## Tuning the minimum direct gap of ZnS (P3m1) by strain along [1-100] under uniaxial stress

The target is a minimum direct gap of 2.225 eV for ZnS (P3m1), with a tolerance of 0.006 eV. We vary the strain along [1-100] under uniaxial stress and compute each setting with PBEsol+D3 in SIESTA. A relaxation with r2SCAN precedes these calculations and fixes the structures. We restrict the calculations to the settings 0, +0.8, +1.6 and +2.4 %, since the setup admits no others.

The first run, at +1.6 %, gives 2.193 eV.

The result falls short of the target. We test 0 % to learn which way the value moves and get 2.268 eV.

A linear estimate from the last two runs places the target near +0.92 %. We run at +0.8 %, the closest setting available, and obtain 2.229 eV.

This lies within the tolerance, and the search ends after three runs.

The table that follows gives the complete list of runs, ordered as we perform them.

| strain (%) | minimum direct gap (eV) |
|---|---|
| 1.6 | 2.193 |
| 0 | 2.268 |
| 0.8 | 2.229 |